Out of 16 crystals of space group Cmcm, the search looks for one with a maximum zone-centre phonon frequency without LO shift of 124 cm⁻¹ ± 30 cm⁻¹. Each candidate is calculated in turn with r2SCAN in the unnamed code. Earlier calculations give the following values of volume per atom for the candidates.

| candidate | volume per atom (Å³) |
|---|---|
| CdSeO4 | 14.3 |
| Zr3N2O3 | 14.3 |
| LaAu | 27.7 |
| NbB | 11.4 |
| BaCaSO | 23.6 |
| MgSiO3 | 8.1 |
| ThKCuS3 | 25.1 |
| MoSi2 | 13.6 |
| MgGeO3 | 9.1 |
| BaZnSO | 19.5 |
| CaSeO4 | 13.9 |
| K2CrO4 | 17.7 |
| Au2SiP2 | 19.7 |
| ZrPb2 | 25.4 |
| NaBF4 | 11.6 |
| Ti3N2O3 | 11.4 |

Earlier results for crystals of space group Cmcm show that those with a larger volume per atom mostly have a lower maximum zone-centre phonon frequency without LO shift. This guides the choice of the next candidate.

The search starts with CdSeO4, which gives 933 cm⁻¹. The value is above the target. Next comes a crystal with a larger volume per atom: LaAu, at 27.7 Å³. Its result is 122 cm⁻¹. This value lies within the tolerance, which identifies the crystal sought. The search stops after two runs.